The goal: among 11 crystals of the CsCl type, find a Fermi velocity of 3.328 ×10⁵ m/s. Within 0.100 ×10⁵ m/s is fine. The Fermi velocity comes from revTPSS, run in VASP 6.6.1, candidate by candidate. Earlier calculations gave the mean nearest-neighbour distance for every candidate. The table lists them.

| candidate | mean nearest-neighbour distance (Å) |
|---|---|
| ScRu | 2.76 |
| TiRh | 2.66 |
| LaZn | 3.19 |
| ZrRh | 2.83 |
| MnAl | 2.53 |
| VRu | 2.58 |
| FeNi | 2.43 |
| PtSi | 2.63 |
| FePt | 2.61 |
| FePd | 2.61 |
| LaCd | 3.36 |

Earlier results on crystals of the CsCl type tell us something. Mean nearest-neighbour distances and Fermi velocities mostly rise together there. A larger mean nearest-neighbour distance points to a higher Fermi velocity. That guides the search.

First candidate: VRu. Result: 3.090 ×10⁵ m/s. Below target. Next is FePt, whose mean nearest-neighbour distance is larger, at 2.61 Å. We get 3.368 ×10⁵ m/s. This crystal fits. The search ends here.